At what strain along [100] under uniaxial stress does the uniaxial stress of SnPb2SeS2 (Imm2) reach 1.248 GPa, to within 0.100 GPa? We answer this with calculations using PBEsol in GPAW. Runs are available only at -2, -1, +1 and +2 %, and no intermediate settings may be used.

A first calculation at -2 % yields -1.247 GPa. At this stage the value is too low. It is known that more stretching needs more tensile stress, and so the setting +1 % should bring the value closer to the target. The run gives 0.612 GPa.

Drawing a straight line through the last two results, we expect the target near +2.0 %. We therefore run at +2 %, the closest setting available, and obtain 1.219 GPa. That is close enough to 1.248 GPa to meet the tolerance, and the search is therefore finished.